Which of the 12 crystals that contain sulfur has a density of 3.528 g/cm³, to within 0.200 g/cm³? Calculations with PBE in VASP answer this, taking one candidate at a time. Known mean atomic mass of the candidates:

```
candidate  structure  mean atomic mass (u)
TaAgS2         P-3m1                    88
Sc2SO         P4/mmm                    34
Ga2SeS3          R3m                    52
Mg5ZnS6           P1                    32
HgS2            C2/m                    88
Be2S5             C2                    25
Li2BeS3        P-3m1                    20
NdBi2S3       P4/mmm                   110
Hf3S5          P-6m2                    87
Li7S             R3m                    10
CaS           I4/mmm                    36
BaSr2S3        P-4m2                    68
```

For crystals that contain sulfur, earlier results indicate that the density is mostly higher where the mean atomic mass is higher. The search uses this as a guide.

The first run, on Li7S, yields 0.893 g/cm³.

The value is below the target, which calls for a higher mean atomic mass. CaS, at 36 u, gives 2.666 g/cm³.

From a straight line through the two latest results, the mean atomic mass sought is about 49 u, so Ga2SeS3, whose mean atomic mass of 52 u is nearest among those remaining, is calculated next. It gives 3.299 g/cm³.

A linear estimate gives about 58 u for the mean atomic mass required. Among the candidates not yet calculated, BaSr2S3 is closest at 68 u. Its result is 3.618 g/cm³.

This crystal is the one sought, and the search ends after four runs.